The task is to find the biaxial strain in the (0001) plane at which K2NaCl3 (P-3m1) has a density of 1.95 g/cm³. A deviation of 0.01 g/cm³ is allowed. Each run is a calculation with PBE, done in VASP. The allowed settings are -2.4, -1.2, 0, +1.2 and +2.4 %. We cannot run a calculation at any other setting.

Start with 0 %. The calculation returns 1.97 g/cm³.

The value so far is too high. We know that stretching a crystal usually lowers its density. So the next setting is +1.2 %, on the side this points to. It gives 1.95 g/cm³.

This value is close enough to the target of 1.95 g/cm³. The search stops here.